## A target formation energy among crystals that contain titanium

Which of 9 crystals that contain titanium has a formation energy of -0.74 eV/atom, within 0.10 eV/atom, is determined by calculating the formation energy for one candidate at a time with SevenNet-0 in SevenNet 0.13.0.

Earlier calculations give the mean nearest-neighbour distance of every candidate, as listed in the following table.

| candidate | structure | mean nearest-neighbour distance (Å) |
|---|---|---|
| Sr2ZrTiO6 | Pmm2 | 2.0922 |
| Ti2Si3Ge | C2 | 2.5791 |
| TiCoNiSi2 | I-4m2 | 2.3450 |
| Ti3Pb | P6_3/mmc | 2.9098 |
| ZrTiCN | R3m | 2.2202 |
| Hf2TiWC4 | C2/m | 2.2064 |
| Ba2TiSnO6 | P4/mmm | 2.1948 |
| SrCaTi2O6 | P4/mmm | 2.1120 |
| NaLaTi2O6 | I-42m | 2.0779 |

For crystals that contain titanium, earlier results indicate that the formation energy is mostly higher where the mean nearest-neighbour distance is larger. Candidates are chosen accordingly.

A value of -2.68 eV/atom is calculated for the first candidate, Ba2TiSnO6. As the last value lies below the target, Ti2Si3Ge, with a larger mean nearest-neighbour distance of 2.5791 Å, follows. It yields -0.55 eV/atom. With the result too high, TiCoNiSi2 is calculated next, as its mean nearest-neighbour distance of 2.3450 Å is smaller. The value obtained is -0.65 eV/atom. This crystal is therefore the one sought, and the search ends after three runs.